Finding the biaxial strain in the (001) plane that gives TiAlPt2 (P4/mmm) its wanted density of states near the Fermi level

For TiAlPt2 (P4/mmm), we search for the biaxial strain in the (001) plane that brings the density of states near the Fermi level to 0.515 states/eV per atom, within 0.010 states/eV per atom. Each run uses WC in FLEUR. The crystal structures come from an earlier relaxation with r2SCAN. The available runs use -3, -2, -1 and 0 %, and nothing lies in between.

The first run, at -1 %, gives 0.641 states/eV per atom.

The value is too high, but one run cannot tell us the direction. So we try -2 % and obtain 0.565 states/eV per atom.

A straight line through the last two runs reaches the target at about -2.7 %. The nearest available setting is -3 %, and it gives 0.520 states/eV per atom.

This lies within the tolerance, so the search stops after three runs.